At which pressure does the lattice parameter a of Al3InAs4 (P-43m) reach 5.74 Å, within 0.01 Å? Calculations with r2SCAN in the unnamed code answer this. Only the settings 0, 1.5, 3 and 6 GPa are available for runs.

At 0 GPa, the first calculation gives 5.78 Å. With the value too high, the search moves toward 1.5 GPa because pressure usually shortens the lattice parameters. That run gives 5.74 Å. This is within the tolerance, so the search ends.